# Target minimum direct gap for Ge2Sn2Te3Se (Cm): a scan over strain along [001] under uniaxial stress

This search looks for the strain along [001] under uniaxial stress that brings the minimum direct gap of Ge2Sn2Te3Se (Cm) to 0.361 eV. A deviation of up to 0.006 eV is accepted. All runs use revPBE in FLEUR. The atomic positions and cell shapes were taken from a prior PBE relaxation. Calculations could be carried out at -3, -2, -1 and 0 % and at no other settings.

A first calculation at 0 % returns 0.484 eV. Since the first setting lies at one end of the range, a result that is too high leaves only one side open. The search moves to -2 %. This run gives 0.434 eV. The result moved toward the target but fell short. We continue to -3 %. This gives 0.358 eV. The result is within the tolerance. No further runs are needed. An interpolation between the runs places an exact value of 0.361 eV near -2.96 %.